The aim was to find the biaxial strain in the (100) plane at which the volume per atom of Zr4HfO10 (I4/m) reached 11.096 Å³, within 0.010 Å³. This was determined by calculations with r2SCAN in the unnamed plane-wave code. The calculations were restricted to 0, +0.5, +1 and +1.5 %, and no other settings were available.

The initial setting was 0 %, for which 10.945 Å³ was obtained. The current value was too low, and because stretching a crystal usually gives it more volume, the search turned to the side this implied. At +0.5 % the result was 11.018 Å³. The last two results, joined by a straight line, pointed to roughly +1.03 %. Since +1 % was the nearest available setting, the run was made there, giving 11.091 Å³. As this was within the tolerance, the search stopped at that point.